This entry follows a search among 8 crystals of space group Immm for a mean nearest-neighbour distance of 2.716 Å, to within 0.020 Å. Each candidate was calculated in turn with r2SCAN in GPAW 26.7.0.

For each candidate the mean atomic mass is already known. It is listed here.

\begin{tabular}{lr}
\hline
candidate & mean atomic mass (u) \\
\hline
Ge2PbS3 & 74.77 \\
Hf2TaC3 & 95.66 \\
AlMo3 & 78.71 \\
VW3Si8 & 68.93 \\
Ge2PbSe3 & 98.23 \\
Ge2PbTe3 & 122.54 \\
NiAg2 & 91.48 \\
HfSiGe2O8 & 39.99 \\
\hline
\end{tabular}

Within crystals of space group Immm, the mean atomic mass and the mean nearest-neighbour distance have mostly risen together in earlier results: a higher mean atomic mass, a larger mean nearest-neighbour distance. That helps decide where to look.

A first calculation for HfSiGe2O8 yields a mean nearest-neighbour distance of 1.850 Å. That is too low, so a crystal with a higher mean atomic mass comes next: Ge2PbSe3, with a mean atomic mass of 98.23 u. It gives 2.818 Å. Drawing a straight line through the two most recent results gives a mean atomic mass of roughly 92.09 u. Among those left, NiAg2 (91.48 u) is nearest, and its result is 2.706 Å. That matches the target of 2.716 Å, and the search ends with this crystal.